At what strain along [001] under uniaxial stress does the transverse strain of Ba3ZrTi2O9 (Pmm2) reach -0.226 % within 0.040 %? Runs with PET-OMAD-S in UPET settle this. Calculations are available only at -2, -1, +1 and +2 %, so the answer must be chosen from these settings.

A first calculation at -2 % yields 0.432 %. The value so far is too high. Since a crystal that is stretched in one direction usually shrinks across it, the next run uses -1 %, which gives 0.212 %. A straight line through the last two runs reaches the target near +1.0 %. The nearest available setting, +1 %, gives -0.210 %. This agrees with the target of -0.226 % within the tolerance, so the search ends after three runs.